### Screening films with (010) faces that contain copper by work function

Which of 15 films with (010) faces that contain copper has a work function of 4.485 eV, within 0.030 eV? Candidates are calculated one by one with PBE in the unnamed code. Earlier calculations supply mean nearest-neighbour distance for all candidates, listed below.

```
candidate         crystal structure                     film  mean nearest-neighbour distance (Å)
CuAuSn2(010)                      –  11 Å, Sn at the surface                                 2.68
AlNiCu(010)                      Cm                    5.5 Å                                 2.41
Cu3AuSn4(010)                  C2/m                    6.4 Å                                 2.64
GaCoCuAs(010)                Pmn2_1                   11.5 Å                                 2.40
CuSn4(010)                     Ccce                   12.1 Å                                 2.77
Co9Cu(010)                     Amm2                    6.3 Å                                 2.42
Al6CuAg(010)                      –  12 Å, Cu at the surface                                 2.65
InCu2Au2Sn3(010)                  –  11 Å, In at the surface                                 2.67
Al5NiCu4(010)                    Cm                    4.1 Å                                 2.47
Ti5Cu2Si3(010)                    –   9 Å, Cu at the surface                                 2.47
MnCuAs(010)                    Pnma                    7.4 Å                                 2.43
CuAsS(010)                     Pnma                    3.8 Å                                 2.23
Cu2GeSe3(010)                  Imm2                   11.9 Å                                 2.37
LiZrNbCu(010)                  Pmm2                    6.5 Å                                 2.66
Fe6CoCu(010)                      –   8 Å, Cu at the surface                                 2.43
```

Earlier results for films with (010) faces that contain copper show that a larger mean nearest-neighbour distance mostly comes with a smaller work function. This guides the choice of candidate.

Starting with CuAsS(010), the work function comes out as 4.992 eV. Result too high. Next candidate Al5NiCu4(010), mean nearest-neighbour distance 2.47 Å, larger than before. Result 4.512 eV. Match found after two runs: this is the crystal that was sought.